This memo tracks a search through 15 crystals that contain aluminium for a longitudinal speed of sound of 6.74 km/s, within 0.10 km/s. Each candidate is run separately with PET-OMAD-S in UPET 0.3.1.

For each candidate, the mean nearest-neighbour distance from earlier calculations is listed below.

| candidate | structure | mean nearest-neighbour distance (Å) |
|---|---|---|
| GaAlSb2 | Pmc2_1 | 2.65 |
| Al2AsN | P3m1 | 2.05 |
| Al5As2PN2 | R3m | 2.13 |
| AlGaAu | half-Heusler | 2.61 |
| Al4InP5 | R3m | 2.38 |
| AlCu2Ag | Pm | 2.56 |
| Al6Sb3AsP2 | Cm | 2.46 |
| Hf4AlN3 | P6_3/mmc | 2.32 |
| AlGa2In2Sb5 | C222 | 2.69 |
| Al4NiOs3 | Im-3m | 2.57 |
| Al2CoOs | P4/mmm | 2.53 |
| AlGa3Ir4 | Im-3m | 2.61 |
| Al2In3SbN4 | Cm | 2.07 |
| Al2Ga3InN6 | Cm | 1.93 |
| CaAlSiH | P3m1 | 2.09 |

Earlier work on crystals that contain aluminium gives a useful rule of thumb: larger mean nearest-neighbour distance, mostly lower longitudinal speed of sound. That is what steers the next pick.

1. The first candidate is Al2CoOs, and its longitudinal speed of sound comes out at 6.04 km/s.
2. Below target, so on to Al4InP5, where the mean nearest-neighbour distance is smaller (2.38 Å). It gives 6.66 km/s.

The search is done, since this crystal is the match. Total: two runs.